Dependence of the lattice parameter a of PbS (single layer) on share of Pb replaced by Ge

For PbS (single layer), the share of Pb replaced by Ge yielding a lattice parameter a of 3.9522 Å to within 0.0200 Å is sought. LDA calculations with the unnamed plane-wave code are used for this purpose. Calculations were restricted to 0, 25, 50, 75 and 100 %.

The search is started at 100 %, where 3.7924 Å is obtained. The value from the first run at an extreme setting was found to be too low, which left settings on one side only. 50 % was taken next and gave 3.9494 Å. The tolerance is therefore satisfied, and the search was completed after two runs.